At what biaxial strain in the (0001) plane does the in-plane stress of GeSnO4 (P-3m1) come to -4.5 GPa (within 0.8 GPa)? To find out, we ran LDA calculations in the unnamed code. The available settings are -2, -1, +1 and +2 %, and no others can be run.

Our first run is at +1 %, with a result of 4.0 GPa.

Given that more stretching needs more tensile stress, and with the last value too high, the search moves on to -1 %. That run gives -4.3 GPa.

This is close enough to -4.5 GPa: -1 % gives -4.3 GPa. That makes two runs altogether.